## Which of the crystals that contain oxygen has the minimum direct gap we need

The question for this entry: which of 10 crystals that contain oxygen has a minimum direct gap of 4.7 eV, within 0.2 eV? We calculate the minimum direct gap with PBE+D3 in SIESTA 5.4.2, one candidate at a time. Before these calculations, all structures had been relaxed with PBEsol.

Below is the mean atomic mass of each candidate, known before the search starts.

| candidate | structure | mean atomic mass (u) |
|---|---|---|
| NaAgO | I4/mmm | 49 |
| KLaAu4O8 | I-4 | 78 |
| SiO2 | P4_32_12 | 20 |
| Al2O3 | C2/m | 20 |
| SiO2 | P4_12_12 | 20 |
| SiO2 | fluorite | 20 |
| Al2SiO5 | Pnma | 20 |
| SnSiO4 | P-42_1m | 35 |
| RbLaAu4O8 | I-4 | 81 |
| LaBO3 | Pnma | 40 |

For crystals that contain oxygen, earlier results show a minimum direct gap that is mostly smaller where the mean atomic mass is higher. We let this guide which candidate to try.

Our first calculation is for SnSiO4: 1.9 eV. To bring the value up we choose a lower mean atomic mass: Al2O3 has 20 u and gives 4.8 eV. That is close enough to 4.7 eV, and this crystal is the one we were after.